# Finding the right biaxial strain in the plane normal to [001] for the volume per atom of GaP (zinc blende)

You wanted to know what biaxial strain in the plane normal to [001] brings the volume per atom of GaP (zinc blende) to 20.34 Å³, give or take 0.04 Å³. I ran PBEsol calculations in the unnamed plane-wave code to find out. The set-up only allows runs at -3, -2.5, -2, -1, -0.5, 0, +0.5, +1, +1.5 and +2 %, so I can't check any intermediate values.

A first calculation at 0 % came out at 20.11 Å³.

Because stretching a crystal usually gives it more volume, a value that is too low tells you which side of the range to search. I therefore went to +1 % and got 20.33 Å³.

That falls within the tolerance, so no further runs were needed.